The question here is at which strain along [0001] under uniaxial stress the volume per atom of Si3Ge3N8 (R3) reaches 10.581 Å³, within 0.010 Å³, and we answer it with MACE-MPA-0 calculations in MACE 0.3.16. We're limited here, because the only settings available for a run are -3.6, -2.4, -1.2 and 0 %.

Our opening run at -3.6 % yields 10.500 Å³. What we have so far is too low. Physics helps here: stretching a crystal usually gives it more volume. Following that, the next setting is -1.2 %, and it gives 10.652 Å³. The linear estimate from the last two runs is about -2.3 %. We take -2.4 %, as close as we can get, which gives 10.576 Å³. This lands close enough to 10.581 Å³, so we are done after three runs.